Task: find the biaxial strain in the (001) plane at which Hf2Ni3Si4 (Cmce) has a density of 8.93 g/cm³, within 0.02 g/cm³. The runs use r2SCAN in VASP. The available settings are 0, +1, +2 and +3 %, and no others.

First run: 0 %. Result: 9.00 g/cm³.

The result is too high. Recall that stretching a crystal usually lowers its density. We therefore try +1 % and get 8.88 g/cm³.

No setting meets the target. The settings 0 % and +1 % are neighbours, and 8.93 g/cm³ lies between their results. Neither is close enough. The nearest is +1 %, which gives 8.88 g/cm³. Linear interpolation puts the target at about +0.6 %.